# Target lattice parameter a of Ca (fcc): determination of the required pressure

At which pressure does the lattice parameter a of Ca (fcc) come to 5.4035 Å, within 0.0090 Å? This is answered by PBEsol calculations carried out in ABINIT. Only 0, 0.5, 1 and 2 GPa are supported as settings for new runs.

A first run is made at 0 GPa, giving 5.4534 Å. It is known that pressure usually shortens the lattice parameters. With the current value too high, 0.5 GPa was therefore chosen next, and 5.4052 Å was obtained. With 5.4052 Å at 0.5 GPa, the 5.4035 Å target is reached after two runs.